We wish to identify which of 12 crystals that contain aluminium comes within 0.100 km/s of a transverse speed of sound of 4.870 km/s. Each candidate is calculated separately in UPET with PET-OMat-S. Earlier calculations have already given the volume per atom of every candidate. These values are collected in the following table.

```
candidate            volume per atom (Å³)
La2AlFeO6 (R-3)                     11.53
LaAl2 (cubic Laves)                 22.58
LuYMgAl (F-43m)                     24.08
AlFe2Sn (P-3m1)                     13.66
AlInAs2 (P4/mmm)                    21.33
Al2NiCu (P4/mmm)                    12.58
VAlC2 (R3m)                         11.99
TaVAl2O8 (Cm)                       11.61
Ti3Cr3Al2C4 (P3m1)                  11.55
Sc3AlInN5 (C2/c)                    11.23
TiAl5Co (P4/mmm)                    15.38
Al4NiCu2Ag (Pmmm)                   13.76
```

Among crystals that contain aluminium, a larger volume per atom has mostly gone together with a lower transverse speed of sound in earlier results. This helps us decide which candidate to try next.

Our starting candidate is LaAl2, whose transverse speed of sound is found to be 3.167 km/s. Because this is too low, the next run is for Al4NiCu2Ag, a crystal with a smaller volume per atom (13.76 Å³). It yields 2.348 km/s. The result for Al4NiCu2Ag has moved away from the target, contrary to the rule of thumb. This shows that the volume per atom is not the only factor that matters. We are below the target, so we look for a smaller volume per atom. The choice falls on Sc3AlInN5, with 11.23 Å³, which gives 4.931 km/s. Its value matches the target of 4.870 km/s within the tolerance, so this crystal is the one we sought.